# Searching crystals that contain aluminium for a target mean nearest-neighbour distance

The goal is a crystal with a mean nearest-neighbour distance of 2.418 Å, within 0.030 Å. The candidates are 16 crystals that contain aluminium. We compute them one after another with SevenNet-0 in SevenNet. The mean atomic mass is already known for every candidate, as listed below.

| candidate | mean atomic mass (u) |
|---|---|
| MnAl4 (Im-3m) | 32.57 |
| ScAl3O6 (R3) | 22.19 |
| Al2Ru (I4/mmm) | 51.68 |
| VMn2Al (Heusler) | 46.95 |
| AlC2N (P222_1) | 16.25 |
| Al2B2SbP3 (Cm) | 36.28 |
| Ti4AlGaC2 (P-6m2) | 39.02 |
| Al4InBN6 (P3m1) | 26.47 |
| Y3Al2InN6 (P3m1) | 43.30 |
| Al2GaInO6 (R32) | 33.45 |
| Al2Cu (I4/mcm) | 39.17 |
| Al3Ga2Sb5 (R3m) | 82.92 |
| Al3Ga5Sb3As2N3 (P3m1) | 61.67 |
| AlGa3SbAs3 (Pm) | 72.83 |
| AlGaIn2P4 (Cm) | 56.28 |
| AlGaInSb3 (Cm) | 96.13 |

Previous results on crystals that contain aluminium indicate that the mean nearest-neighbour distance is mostly larger where the mean atomic mass is higher. The search relies on this trend.

We compute Al2Cu first and obtain 2.528 Å. Since the value is above the target, we try MnAl4, with a lower mean atomic mass of 32.57 u. This gives 2.430 Å. With 2.430 Å, MnAl4 lies within the tolerance. The search ends after two runs.